Which biaxial strain in the (0001) plane gives Cs2TiGe3O9 (P6_3/m) an in-plane stress of 0.756 GPa, within 0.200 GPa? Runs with PBE in VASP settle the question. Calculations are available only at the following settings: -1.5, -0.75, +0.75 and +1.5 %.

At −0.75 %, the first run yields −0.849 GPa. The value so far is too low. Since more stretching needs more tensile stress, the next run uses +1.5 %, which gives 1.507 GPa. A straight line through the last two runs reaches the target at about +0.78 %. The nearest available setting, +0.75 %, gives 0.797 GPa. The result meets the target of 0.756 GPa within the tolerance, so no further run is needed. The search took three runs.

The complete sequence of runs is summarised below.

```
strain (%),in-plane stress (GPa)
-0.75,-0.849
1.5,1.507
0.75,0.797
```